A target transverse speed of sound among crystals that contain niobium

We search 8 crystals that contain niobium for a transverse speed of sound of 1.541 km/s, within 0.060 km/s, running CHGNet 0.3.0 in the chgnet package for one candidate at a time. The table below lists the mean nearest-neighbour distance for each candidate, taken from earlier calculations.

```
candidate,mean nearest-neighbour distance (Å)
Ba2NbFeO6 (P4/mmm),2.1803
NbRh3 (Cu3Au type),2.7639
NbVIr2O8 (Immm),2.0029
NbW2 (Fmmm),2.7479
Hf2TiNbO8 (P-42m),1.9799
Ti2NbVO8 (Immm),1.9824
NbIr3 (Cu3Au type),2.7822
NbCo3 (Cu3Au type),2.5827
```

The choice is guided by earlier results for crystals that contain niobium, where a larger mean nearest-neighbour distance mostly went along with a lower transverse speed of sound.

The calculation for NbCo3, our first candidate, gives a transverse speed of sound of 2.583 km/s.

The value is above the target. A larger mean nearest-neighbour distance is therefore sought, and NbIr3 (2.7822 Å) is calculated next, giving 1.523 km/s.

This is the crystal we were looking for, so the search ends here.